Search over biaxial strain in the (0001) plane for a target strain normal to the plane in AlGa2In3As3P3 (P31m)

The aim here is to find the biaxial strain in the (0001) plane at which the strain normal to the plane of AlGa2In3As3P3 (P31m) reaches −0.31 % within 0.05 %, using PET-OMAD-S calculations in UPET. Runs are available at -1, -0.5, +0.5 and +1 % and at no other settings, which means the setting in question can only be one of these.

The first run, at −0.5 %, gives 0.25 %. It is known that a crystal that is stretched in a plane usually gets thinner across it. With the current value too high, this pointed the search toward +1 %, and the run there gave −0.54 %. Drawing a straight line through the two most recent points puts the target at roughly +0.56 %, and the run at +0.5 %, the nearest available setting, yields −0.29 %. Since the value is within the tolerance, the search ends at this run, having used three runs in total.

The following table gathers these runs, ordered as they were performed.

```
strain (%)  normal strain (%)
−0.5                     0.25
1                       −0.54
0.5                     −0.29
```